### Which pressure gives ZnO (zinc blende) the wanted lattice thermal conductivity at 300 K

Runs with PBEsol in VASP determine at which pressure the lattice thermal conductivity at 300 K of ZnO (zinc blende) equals 42.59 W/(m K), within 0.40 W/(m K). We can run calculations only at 0, 2, 4 and 8 GPa.

The search begins at 0 GPa, with a result of 51.17 W/(m K). The first run uses a setting at the end of the available range and gives a value that is too high. Only settings on one side remain, so the next run uses 2 GPa, which gives 50.56 W/(m K). The result moves toward the target but falls short, so we continue to 8 GPa and obtain 42.54 W/(m K). The target of 42.59 W/(m K) is met within the tolerance, so no further run is needed.